We want to find the biaxial strain in the (0001) plane at which the mean nearest-neighbour distance of GaInN2 (R3m) comes to 1.997 Å, to within 0.001 Å, and use PBEsol calculations in VASP for this purpose. We cannot choose the setting freely, because runs are possible only at 0, +0.75, +1.5 and +2.25 %.

A first calculation at 0 % yields 1.992 Å. Our current result is too low. We know from physics that stretching a crystal usually moves its atoms apart. This points to +1.5 % as the next setting, and the calculation gives 2.003 Å. A straight line through the last two runs reaches the target at about +0.68 %. The nearest setting available is +0.75 %, which gives 1.998 Å. This is within the tolerance of the target, so the search ends here.